The pressure at which the lattice parameter c of ZnGaS2Cl (P2/m) reaches 7.39 Å, within 0.01 Å, was sought by calculations at the PBE level with VASP. For this search, computations are limited to the settings 0, 1.5, 3 and 4.5 GPa.

The starting point was 0 GPa, for which 7.41 Å was found. A value that is too high has been obtained up to this point. Since pressure usually shortens the lattice parameters, the setting 1.5 GPa is selected next, and the result is 7.39 Å. With 7.39 Å at 1.5 GPa, the target of 7.39 Å is met. The search required two runs.